Step by step: setting the density of GaInSbAs (Pmm2) with the biaxial strain in the (001) plane

Our goal is a density of 5.71 g/cm³ for GaInSbAs (Pmm2), within 0.02 g/cm³, and the setting we can change is the biaxial strain in the (001) plane. We find it by running PET-MAD-S 1.6 calculations in UPET. It helps to know from the start that runs are possible only at -3, -1.5, 0, +1.5 and +3 % and at no setting in between.

As a starting point we choose -1.5 %, and the calculation gives 5.62 g/cm³.

The value so far is too low. We know that stretching a crystal usually lowers its density, so the next setting should lie on the side this points to. We try -3 %, which gives 5.71 g/cm³. That result lies within the tolerance, and we can stop here. The search took two runs.